### Picking one of the crystals of space group Ibam by its density

The target is a density of 1.752 g/cm³, with a tolerance of 0.400 g/cm³. There are 12 crystals of space group Ibam to choose from. We calculate them one at a time, with r2SCAN in VASP 6.6.1.

We already know the mean atomic mass of each candidate. They are shown in the table below.

```json
[
  {"candidate": "K2MnS2", "mean atomic mass (u)": 39.5},
  {"candidate": "Cs2MnS2", "mean atomic mass (u)": 77.0},
  {"candidate": "Cs2MnTe2", "mean atomic mass (u)": 115.2},
  {"candidate": "Sr2Au3PdGe4", "mean atomic mass (u)": 116.3},
  {"candidate": "WSiGe", "mean atomic mass (u)": 94.9},
  {"candidate": "Hf", "mean atomic mass (u)": 178.5},
  {"candidate": "K2SnAs2", "mean atomic mass (u)": 69.3},
  {"candidate": "Cs2MnSe2", "mean atomic mass (u)": 95.7},
  {"candidate": "Na2SnAs2", "mean atomic mass (u)": 62.9},
  {"candidate": "Sr2ZnBi2", "mean atomic mass (u)": 131.7},
  {"candidate": "W", "mean atomic mass (u)": 183.8},
  {"candidate": "Na3AlP2", "mean atomic mass (u)": 26.3}
]
```

For crystals of space group Ibam, a higher mean atomic mass mostly goes with a higher density. Earlier results show this. It helps us pick the next candidate. First we calculate Cs2MnSe2. The result is 4.258 g/cm³. The target is lower than this. We move to a crystal with a lower mean atomic mass. That is K2SnAs2, at 69.3 u. The result is 3.390 g/cm³. The result is above what we want. We turn to Na2SnAs2, which has a lower mean atomic mass of 62.9 u. Its calculation gives 3.711 g/cm³. The result for Na2SnAs2 is a surprise. It lies further from the target, although the mean atomic mass suggested otherwise. The mean atomic mass is not the only factor. The search continues. We are above the target. So we look for a lower mean atomic mass. K2MnS2, at 39.5 u, gives 2.402 g/cm³. A linear estimate from the last two results places the target near a mean atomic mass of 27.9 u. The closest remaining candidate is Na3AlP2, at 26.3 u, giving 1.973 g/cm³. This crystal fits. The search is over.